Among 12 crystals of three elements, a crystal is sought whose Debye temperature lies within 20.00 K of 150.95 K. The Debye temperature is obtained candidate by candidate from PET-OMAD-S calculations in UPET. The candidates and their mean nearest-neighbour distances, as known from earlier calculations, are summarised below.

| candidate | mean nearest-neighbour distance (Å) |
|---|---|
| V3Rh12Sb (Im-3m) | 2.6348 |
| LiAlO2 (R-3m) | 1.9614 |
| KHgS (C2/m) | 2.8128 |
| GaIn2N3 (P-3m1) | 2.2349 |
| K4HCl3 (Pm-3m) | 3.0812 |
| CsRb2Cl3 (P-3m1) | 3.3756 |
| InAlN2 (Pmc2_1) | 1.9604 |
| Y2AgAu (Heusler) | 3.0822 |
| AgIrRu2 (Pmm2) | 2.6443 |
| Si3GeC2 (C222_1) | 1.9913 |
| In8As7P (Pm) | 2.6139 |
| WMoC (Pmn2_1) | 2.1028 |

Among crystals of three elements, earlier results indicate that a larger mean nearest-neighbour distance mostly goes with a lower Debye temperature. The selection of candidates is guided accordingly.

1. The search started from InAlN2, for which the calculated Debye temperature is 528.65 K.
2. The last result is too high, so a crystal with a larger mean nearest-neighbour distance was taken next: KHgS, with a mean nearest-neighbour distance of 2.8128 Å. It gave 150.37 K.

This crystal meets the requirement, and the search is accordingly closed.